At what biaxial strain in the (001) plane does the volume per atom of ZnSn2O3 (C2/m) reach 16.647 Å³, within 0.050 Å³? We answer this with PBEsol calculations in SIESTA 5.4.2. We can carry out calculations at 0, +1, +2 and +3 %, and at no other settings.

The run at 0 % comes out at 16.362 Å³. Because stretching a crystal usually gives it more volume, a result that is too low calls for a move towards +2 %. That run gives 16.985 Å³. The last two points, joined by a straight line, meet the target at about +0.9 %. We used +1 %, the nearest setting, which gives 16.664 Å³. Close enough to 16.647 Å³, so the search is complete.